## Screening of crystals that contain oxygen for a given minimum direct gap

We looked for a minimum direct gap of 2.641 eV, within 0.200 eV, among 12 crystals that contain oxygen. One candidate at a time was calculated with PBE0 in VASP 6.6.1. The calculations used structures that had previously been relaxed with PBE. Each candidate is listed below with its known mean atomic mass.

\begin{tabular}{lrr}
\hline
candidate & structure & mean atomic mass (u) \\
\hline
Ba6SnPbO2 & Fm-3m & 118 \\
ZrHfTi2O8 & I-4 & 41 \\
HfTiO4 & Pnc2 & 48 \\
Sc2SiGeO7 & Cm & 28 \\
Rb3K3Ag2O2 & Pmmm & 62 \\
MgZnGa4O8 & F-43m & 35 \\
AlIn2Cu3O6 & C2/m & 45 \\
ZrTi2Pb3O9 & Pmm2 & 64 \\
CdSn2O5 & Cmcm & 54 \\
MgZnCdO3 & P3m1 & 42 \\
MgCdSn2O6 & Cm & 47 \\
Sr3Ti2PbO9 & P4/mmm & 47 \\
\hline
\end{tabular}

Among crystals that contain oxygen, a higher mean atomic mass mostly goes with a smaller minimum direct gap, according to earlier results. We use this to guide the search. The first calculation, for Rb3K3Ag2O2, gave 1.745 eV. Since the value was below the target, we chose a crystal with a lower mean atomic mass. The choice was HfTiO4, at 48 u, which gave 5.499 eV. With the result above the target, we turned to CdSn2O5, whose mean atomic mass of 54 u is higher. It yielded 2.644 eV. It is therefore the crystal that was looked for. The search required three runs.